## Adjusting the minimum optical phonon frequency of HfSi2SnO8 (I-4m2) by varying the shear strain between [100] and [001]

To determine the shear strain between [100] and [001] at which HfSi2SnO8 (I-4m2) attains a minimum optical phonon frequency of 127.5 cm⁻¹, within 0.8 cm⁻¹, a series of PBE calculations was carried out in VASP. Calculations are available only at 0, +1.5, +3 and +4.5 %, so the search is confined to these settings.

At 0 %, the initial run yields 142.0 cm⁻¹. With the first run placed at one end of the range of settings and its result too high, the remaining candidates all lay on one side, and the following run, at +1.5 %, gave 141.6 cm⁻¹. A further step in the same direction, to +3 %, yields 135.2 cm⁻¹. The straight line connecting the two latest results crosses the target at about +4.8 %, and the nearest available choice, +4.5 %, gives 127.0 cm⁻¹. This lies within the tolerance, and the search ended there.

All runs mentioned in the preceding account are summarized below in their original order.

```
strain (%)  min. optical phonon at Γ (cm⁻¹)
0                                     142.0
1.5                                   141.6
3                                     135.2
4.5                                   127.0
```